The search concerns which of 12 crystals with the Heusler structure has a minimum optical phonon frequency of 212 cm⁻¹ to within 5 cm⁻¹. Candidates are evaluated one by one using HSE06 in the unnamed plane-wave code.

Below, the candidates are given with the volume per atom known from earlier calculations.

```json
[
  {"candidate": "Al2NiPt", "volume per atom (Å³)": 13.16},
  {"candidate": "Al2CuIr", "volume per atom (Å³)": 13.37},
  {"candidate": "Ta2IrW", "volume per atom (Å³)": 16.31},
  {"candidate": "V2FeMo", "volume per atom (Å³)": 12.71},
  {"candidate": "Al2CoNi", "volume per atom (Å³)": 11.90},
  {"candidate": "MnAlCu2", "volume per atom (Å³)": 13.60},
  {"candidate": "MgScCu2", "volume per atom (Å³)": 16.49},
  {"candidate": "Al2NiRh", "volume per atom (Å³)": 12.56},
  {"candidate": "MnCo2Ge", "volume per atom (Å³)": 11.71},
  {"candidate": "Al2NiAg", "volume per atom (Å³)": 13.93},
  {"candidate": "CrCo2Ge", "volume per atom (Å³)": 11.50},
  {"candidate": "V2FeW", "volume per atom (Å³)": 12.91}
]
```

Among crystals with the Heusler structure, a lower minimum optical phonon frequency has mostly been found together with a larger volume per atom in earlier work. The selection is guided accordingly.

The search begins with MnAlCu2, for which a minimum optical phonon frequency of 132 cm⁻¹ is calculated. The result lies below the target, and the next candidate is therefore CrCo2Ge, whose volume per atom is smaller at 11.50 Å³. A value of 221 cm⁻¹ is obtained. The target is estimated at a volume per atom of about 11.71 Å³ by a straight line through the last two points, and MnCo2Ge, with 11.71 Å³, is the closest remaining choice. It gives 213 cm⁻¹. This crystal is therefore the one sought, and the search was ended after three runs.